The goal is to find, among 12 crystals that contain zinc, one with a Debye temperature of 612 K to within 10 K. We compute the Debye temperature candidate by candidate, using LDA in VASP.

We can write down the volume per atom for each candidate, since earlier calculations already give it:

| candidate | structure | volume per atom (Å³) |
|---|---|---|
| MgZnGe2O6 | R3 | 9.58 |
| Ca2ZnO3 | P-3m1 | 11.67 |
| ZnCdTe2 | R3m | 30.14 |
| Zn3HgSe4 | P-43m | 23.18 |
| ZnHg | P4/mmm | 18.00 |
| ZnS | wurtzite | 18.69 |
| ZnCdSn2O6 | R3 | 11.83 |
| Zn2PdRu | Pmm2 | 13.36 |
| MgZn2Se3 | Imm2 | 22.92 |
| Mg3ZnSe4 | P3m1 | 24.46 |
| ZnO | zinc blende | 11.43 |
| ZnAl2Se2S2 | Cmm2 | 21.16 |

So for crystals that contain zinc, earlier results say the volume per atom and the Debye temperature mostly move in opposite directions. A larger volume per atom tends to mean a lower Debye temperature, and we pick on that basis.

Our first calculation is for ZnHg, which comes to 105 K.

The result lies below the target. The next candidate therefore has a smaller volume per atom, namely MgZnGe2O6 at 9.58 Å³, and gives 615 K.

The crystal MgZnGe2O6 meets the target with 615 K, after two runs.